Among 10 crystals that contain hafnium, we seek one whose band gap is 4.2 eV, within 0.2 eV. Calculations with r2SCAN in the unnamed code check the candidates one at a time. The formation energy of every candidate is already known from earlier calculations. Here they are.

| candidate | structure | formation energy (eV/atom) |
|---|---|---|
| ZrHfO4 | P-42_1m | -3.72 |
| HfTiO4 | I4_1/a | -3.55 |
| Hf2NbCN2 | P3m1 | -1.49 |
| HfZnAu2S4 | I-42m | -0.71 |
| Sr2HfSnO6 | C2/m | -3.08 |
| HfTa3Si4 | Pmmm | -0.28 |
| Hf2TiVSi4 | Pmm2 | -0.39 |
| HfWS4 | Imma | -1.13 |
| ZrHf4Ti2IrSi8 | Pm | -0.74 |
| HfSi4C5 | P3m1 | -0.23 |

Earlier results give a useful hint, at least for crystals that contain hafnium. The formation energies and band gaps mostly move in opposite directions. So a candidate with a higher formation energy likely has a smaller band gap.

HfWS4 comes first. It gives 0.0 eV. The result is below the target. We turn to a crystal with a lower formation energy: ZrHfO4, at -3.72 eV/atom. Its result is 4.3 eV. This crystal is the one that was sought, and the search stops.